We ask at which share of In replaced by B the lattice parameter a of InP (zinc blende) reaches 5.72 Å, within 0.07 Å, and answer this with calculations using PET-OMAD-S in UPET. Runs are available at 0, 25, 75 and 100 % and at no other settings.

A first run at 0 % returns 5.88 Å.

With the first run at the edge of the range and its value too high, every remaining candidate lies on one side. The search turns to 25 % and obtains 5.53 Å.

The target of 5.72 Å falls between the results for 0 % and 25 %, and no setting lies between these two. Neither result is within the tolerance. The best available choice is 0 %, with 5.88 Å, while a straight line between the two results reaches the target at about 11 %.